From a set of 13 crystals that contain copper, a crystal with an electron mean free path at 300 K of 15.5 nm is sought, with a tolerance of 1.0 nm. The electron mean free path at 300 K is computed for one candidate at a time using PBEsol in the unnamed plane-wave code. For all candidates, the Fermi velocity has already been calculated. The values are collected below.

| candidate | structure | mean Fermi velocity (×10⁵ m/s) |
|---|---|---|
| Cu3Au | Pmm2 | 8.47 |
| AlCu3 | P-6m2 | 8.52 |
| TiAlNiCu | F-43m | 3.14 |
| NiCuRu2 | P3m1 | 3.17 |
| Cu2Rh | Immm | 3.06 |
| CaCuO2 | P4/mmm | 6.74 |
| Al2Cu | antifluorite | 11.35 |
| In2CuAu | P-3m1 | 9.93 |
| AlCu2Pt | P-3m1 | 6.05 |
| CuAuSn2 | P-3m1 | 11.32 |
| Ti2CuMo | P4/mmm | 3.23 |
| AlCu2Ru | F-43m | 5.13 |
| Cu2Ag | Immm | 10.59 |

For crystals that contain copper, previous results indicate that the electron mean free path at 300 K is mostly longer where the Fermi velocity is higher. The next candidate is chosen on this basis. The first candidate is Cu2Rh, whose electron mean free path at 300 K comes out as 10.0 nm. The value lies below the target. The search therefore moves to AlCu2Ru, whose Fermi velocity of 5.13 ×10⁵ m/s is higher, and obtains 15.7 nm. The value agrees with the target of 15.5 nm within the tolerance, so this crystal is the one being looked for.